For SiO2 (rutile), the task is to tune the strain along [110] under uniaxial stress until the minimum direct gap is 5.13 eV to within 0.03 eV. The calculations were done with PBEsol in VASP. For reference, the setup only allows runs at 0, +1.5, +3 and +4.5 %.

The first run, at 0 %, gives 5.32 eV. That first value was too high, and because it came from the setting at the edge of the range, there's just one direction left to try. +1.5 % came next and gave 5.18 eV. Right direction, not enough distance. Going further to +4.5 % gives 4.90 eV. The results at +1.5 % and +4.5 % bracket the target. Running at +3 %, between the two, gives 5.04 eV. So the search ends without a match. The results for +1.5 % and +3 % bracket 5.13 eV, but both are outside the tolerance. The nearest is +1.5 % at 5.18 eV, and a linear interpolation suggests the target would be reached at about +2.0 %.

Here is the complete set of runs in the order they were made:

| strain (%) | minimum direct gap (eV) |
|---|---|
| 0 | 5.32 |
| 1.5 | 5.18 |
| 4.5 | 4.90 |
| 3 | 5.04 |